Adjusting biaxial strain in the (001) plane to reach a set density in GeS2 (P4_2/nmc)

For GeS2 (P4_2/nmc), the biaxial strain in the (001) plane was sought at which the density equalled 3.58 g/cm³ to within 0.01 g/cm³. The runs used PBE+D3(BJ) in VASP. The workflow allowed runs at -4.5, -3, -1.5 and 0 % and at no other settings.

A first calculation was made at 0 %. The result was 3.46 g/cm³.

At this point the result was too low. It is known that stretching a crystal usually lowers its density. The search therefore moved to -1.5 %, which gave 3.52 g/cm³.

Following a straight line through the last two points, the target was expected at about -3.0 %. The next run, at -3 %, gave 3.58 g/cm³.

With the result within the tolerance around the target of 3.58 g/cm³, the search was complete after three runs.